The number of layers at which the ionisation energy of GaTe (P6_3/mmc) reaches 4.86 eV, within 0.04 eV, is determined from calculations with LDA in SIESTA 5.4.2. The crystal structures were relaxed beforehand with PBE+D3(BJ). The set of settings for which runs are possible is limited to 1, 2, 3 and 4 layers.

Starting at 1 layer, the calculation yields 5.47 eV. A value that was too high was obtained at the extreme setting used first, so that only one side of the range was left to be searched. The calculation with 2 layers gave 5.03 eV.

Since the last step was in the right direction but insufficient, the setting is moved on to 3 layers, giving 4.85 eV. This result meets the target within the tolerance. The search was accordingly concluded, three runs having been made in all.

All runs described above are listed in the following table in the order in which they were performed.

<table>
<tr><th>layers</th><th>ionisation energy (eV)</th></tr>
<tr><td>1</td><td>5.47</td></tr>
<tr><td>2</td><td>5.03</td></tr>
<tr><td>3</td><td>4.85</td></tr>
</table>